Finding the share of Ti replaced by Sc that gives Ti (hcp) a set lattice parameter a

Target: a lattice parameter a of 2.939 Å for Ti (hcp), within 0.020 Å. Calculations with PET-OMAD-S in UPET 0.3.1 search over share of Ti replaced by Sc. Runs can be made at 0, 12.5, 50, 87.5 and 100 % and at no other settings.

At 100 %, the result is 3.279 Å. The first run used the extreme setting and gave a value that is too high, so only settings on one side remain. The next is 50 %, which gives 3.102 Å. A straight line through the last two runs reaches the target at about 4 %. The nearest available setting, 0 %, gives 2.901 Å. The last two runs, joined by a straight line, point to about 9 %. 12.5 % is the closest available and gives 2.948 Å. The result lies within tolerance, and the search is complete after four runs.

Run log, in the order the calculations were made:

\begin{tabular}{lr}
\hline
share replaced (\%) & a (Å) \\
\hline
100 & 3.279 \\
50 & 3.102 \\
0 & 2.901 \\
12.5 & 2.948 \\
\hline
\end{tabular}